**Searching films with (010) faces that contain nitrogen for a target minimum direct gap**

The target is a minimum direct gap of 0.979 eV, with a tolerance of 0.080 eV. There are 10 films with (010) faces that contain nitrogen to choose from. Each minimum direct gap comes from a PBEsol calculation in VASP 6.6.1. Previously calculated values of the mean nearest-neighbour distance are shown below. Each row is one candidate.

<table>
<tr><th>candidate</th><th>crystal structure</th><th>film</th><th>mean nearest-neighbour distance (Å)</th></tr>
<tr><td>ScAlN2(010)</td><td>Pmmn</td><td>8.7 Å</td><td>2.08</td></tr>
<tr><td>Ge2N2O(010)</td><td>Cc</td><td>5.4 Å</td><td>1.84</td></tr>
<tr><td>YSc2InN4(010)</td><td>C2/m</td><td>8.2 Å</td><td>2.15</td></tr>
<tr><td>Al2AsN(010)</td><td>Cm</td><td>8.9 Å</td><td>2.00</td></tr>
<tr><td>Mg2Be4P3N(010)</td><td>Cm</td><td>3.5 Å</td><td>1.96</td></tr>
<tr><td>Ga3AlN4(010)</td><td>Cm</td><td>4.7 Å</td><td>1.85</td></tr>
<tr><td>Al2In3As4N(010)</td><td>R3m</td><td>6.0 Å</td><td>2.39</td></tr>
<tr><td>Ti2N2O(010)</td><td>Cmc2_1</td><td>9.0 Å</td><td>1.81</td></tr>
<tr><td>YScInN3(010)</td><td>Imm2</td><td>9.4 Å</td><td>2.26</td></tr>
<tr><td>Si2GeN4(010)</td><td>P2_1/m</td><td>6.0 Å</td><td>1.69</td></tr>
</table>

The choice of candidate relies on earlier results for films with (010) faces that contain nitrogen. In those results, the minimum direct gap is mostly smaller where the mean nearest-neighbour distance is larger.

The first crystal tried is Ti2N2O(010), with a minimum direct gap of 2.126 eV.

The value exceeds the target. The search moves to a larger mean nearest-neighbour distance. ScAlN2(010) has 2.08 Å and gives 1.026 eV.

This crystal meets the target. No further candidates were checked.